This search looks for the biaxial strain in the (100) plane that brings the density of FeHSe2 (Pnnm) to 6.55 g/cm³, within 0.02 g/cm³, using LDA in VASP 6.6.1. Calculations are available at 0, +1.5, +3 and +4.5 % and at no other settings.

A first calculation at 0 % yields 6.71 g/cm³. Current result too high, and stretching a crystal usually lowers its density, so the search moves to +1.5 %. Result: 6.61 g/cm³.

Drawing a straight line through the last two results puts the target near +2.4 %. Next run at +3 %, the nearest available, gives 6.51 g/cm³. Neither +1.5 % nor +3 % is within the tolerance, although 6.55 g/cm³ falls between their results and no available setting lies between them. Best: +3 %, 6.51 g/cm³. Interpolating linearly gives about +2.4 %.

Full run list, in order:

| strain (%) | density (g/cm³) |
|---|---|
| 0 | 6.71 |
| 1.5 | 6.61 |
| 3 | 6.51 |